Our candidates are 8 films with (110) faces. The goal is a maximum atomic spin moment of 3.549 μB, within 0.030 μB. Each calculation uses LDA (VWN) in FLEUR and covers one crystal. We did not relax the structures with the same method. That step was done with PBE. First, the density of states near the Fermi level of every candidate. Earlier calculations give these values:

```
candidate	crystal structure	film	DOS within 0.2 eV of the Fermi level (states/eV per atom)
NiPt(110)	P4/mmm	5.8 Å	1.884
Fe2NiRu(110)	P4/mmm	4.2 Å	1.843
FeCo(110)	CsCl type	12.1 Å	0.748
FeRu(110)	CsCl type	10.5 Å	1.503
MnSb4(110)	–	8 Å, Sb at the surface	0.595
MnFeNi2(110)	Pmmm	8.3 Å	0.882
MnBiSb3(110)	–	8 Å, Bi at the surface	0.660
MnAlAu2(110)	Heusler	4.5 Å	0.530
```

We can lean on earlier results for films with (110) faces. In those, crystals with a higher density of states near the Fermi level mostly had a smaller maximum atomic spin moment. The choice follows this trend.

First up is MnAlAu2(110), with a maximum atomic spin moment of 4.104 μB. We are above the target. So we look for a higher density of states near the Fermi level. MnFeNi2(110), at 0.882 states/eV per atom, gives 3.564 μB. The calculation for MnFeNi2(110) gives 3.564 μB, which meets the target. The search took two runs.